Goal: the biaxial strain in the (001) plane at which the density of Li4AgF5 (C2/m) reaches 3.878 g/cm³, within 0.006 g/cm³. Calculations with PBEsol in VASP answer this. The available settings are limited to -1.5, -0.75, 0, +0.75 and +1.5 %.

Run 1 at 0 % gives 3.931 g/cm³. It is known that stretching a crystal usually lowers its density. With the value too high, the next setting is +0.75 %, and it gives 3.904 g/cm³. The last two runs, joined by a straight line, point to about +1.47 %. The nearest setting available is +1.5 %, which gives 3.879 g/cm³. The target, 3.878 g/cm³, is met within tolerance. Search complete.